Pressure required for a target mean nearest-neighbour distance in CuBr (Pa-3)

The aim is the pressure at which CuBr (Pa-3) has a mean nearest-neighbour distance of 2.40 Å, within 0.01 Å. Runs with PET-OMAD-S in UPET are used to find it. Runs are available only at 0, 2, 4 and 6 GPa.

At 0 GPa, the first result is 2.42 Å.

It is known that pressure usually brings the atoms closer together. The value so far being too high, 4 GPa was chosen next and gave 2.38 Å.

A linear estimate from the last two results puts the target near 2.0 GPa. The closest setting is 2 GPa, which gives 2.40 Å.

The target of 2.40 Å is met within the tolerance, and the search is complete.